Task: among 9 films with (100) faces that contain phosphorus, find one whose surface energy is 1.0 J/m², within 0.1 J/m². Candidates are computed one after another. We use SevenNet-0 in SevenNet. The mean nearest-neighbour distance of every candidate is known from earlier calculations. It is shown below.

| candidate | crystal structure | film | mean nearest-neighbour distance (Å) |
|---|---|---|---|
| Mo2AsP(100) | Pmn2_1 | 9.8 Å | 2.436 |
| AlIn2SbP2(100) | I4mm | 7.4 Å | 2.521 |
| Al4GaP5(100) | I-4 | 8.7 Å | 2.336 |
| CrP(100) | Pnma | 5.3 Å | 2.291 |
| In3AsPN(100) | Imm2 | 8.0 Å | 2.371 |
| P3N5(100) | Imm2 | 6.5 Å | 1.632 |
| In3As2P(100) | Imm2 | 4.3 Å | 2.590 |
| LiFeP(100) | P4/nmm | 7.3 Å | 2.309 |
| In5AsP2N2(100) | I-4m2 | 3.9 Å | 2.280 |

Earlier results for films with (100) faces that contain phosphorus show a pattern. Those with a larger mean nearest-neighbour distance mostly have a lower surface energy. This guides the choice.

The first calculation is for Al4GaP5(100). It yields 1.3 J/m². Too high. The next candidate needs a larger mean nearest-neighbour distance. We take Mo2AsP(100), at 2.436 Å. The result is 1.2 J/m². This is too high. So a crystal with a larger mean nearest-neighbour distance comes next. That is AlIn2SbP2(100), with a mean nearest-neighbour distance of 2.521 Å. It gives 0.3 J/m². Conclusion: the search finds no crystal. The target is 1.0 J/m². By the results and the search rule, this requires a mean nearest-neighbour distance between 2.436 Å and 2.521 Å. No untried candidate has a mean nearest-neighbour distance in that range. Mo2AsP(100) came closest, with 1.2 J/m².